# Screening of crystals that contain gallium for a target maximum zone-centre phonon frequency without LO shift

Among 10 crystals that contain gallium, a crystal with a maximum zone-centre phonon frequency without LO shift of 162 cm⁻¹, within 7 cm⁻¹, is sought. Candidates are calculated one after the other with PET-MAD-S 1.6 in UPET. The following table gives the mean atomic mass, already known, for each candidate.

| candidate | mean atomic mass (u) |
|---|---|
| AlGa4AsN6 (P3m1) | 38.74 |
| Al4GaSbAs4 (R3m) | 59.91 |
| AlGaInP3 (I4mm) | 50.74 |
| GaInSbAs (Pmm2) | 95.31 |
| GaP (wurtzite) | 50.35 |
| Lu2GaInSe6 (P-3m1) | 100.83 |
| GaIn3Ag3Sb (Pm) | 107.44 |
| MgGaIn (I-4m2) | 69.62 |
| La2Ga4Pd3Ir (P4mm) | 106.82 |
| AlGa4As5 (I-4m2) | 68.05 |

In choosing candidates, use is made of earlier results for crystals that contain gallium, in which a lower maximum zone-centre phonon frequency without LO shift was mostly found where the mean atomic mass was higher.

A first calculation was made for Al4GaSbAs4, giving 380 cm⁻¹.

Since the result was too high, GaInSbAs was chosen next for its higher mean atomic mass of 95.31 u. A value of 226 cm⁻¹ was obtained.

The last result lies above the target, which points to a crystal with a higher mean atomic mass. La2Ga4Pd3Ir, at 106.82 u, produces 207 cm⁻¹.

That is too high, so the next candidate should have a higher mean atomic mass: GaIn3Ag3Sb, with a mean atomic mass of 107.44 u. It gives 159 cm⁻¹.

This crystal is therefore taken to be the one sought, and the search is concluded after four runs.